### Selecting from crystals of two elements by elastic constant C11

This section describes a search among 12 crystals of two elements for an elastic constant C11 of 143 GPa, within a tolerance of 20 GPa. Each candidate was calculated in turn with AM05 as implemented in Quantum ESPRESSO 7.5. Below, the candidates are listed together with their mean nearest-neighbour distance from earlier calculations.

| candidate | mean nearest-neighbour distance (Å) |
|---|---|
| SnSe (rock salt) | 2.9767 |
| PtSn2 (fluorite) | 2.7908 |
| ZrO2 (fluorite) | 2.1933 |
| InP (zinc blende) | 2.5531 |
| TaC (rock salt) | 2.2186 |
| ScSe (rock salt) | 2.6988 |
| TiO2 (fluorite) | 2.0679 |
| LiPt (CsCl type) | 2.5153 |
| HfO2 (fluorite) | 2.1801 |
| AlCo (CsCl type) | 2.4415 |
| GaAs (zinc blende) | 2.4546 |
| ZrN (rock salt) | 2.2760 |

Earlier results for crystals of two elements show that those with a larger mean nearest-neighbour distance mostly have a lower elastic constant C11. We use this to guide the choice of candidates.

Starting with ScSe, we obtain an elastic constant C11 of 221 GPa.

This is too high, so the next candidate should have a larger mean nearest-neighbour distance. We chose PtSn2, with a mean nearest-neighbour distance of 2.7908 Å, which gives 152 GPa.

With this result, the crystal is identified after two runs.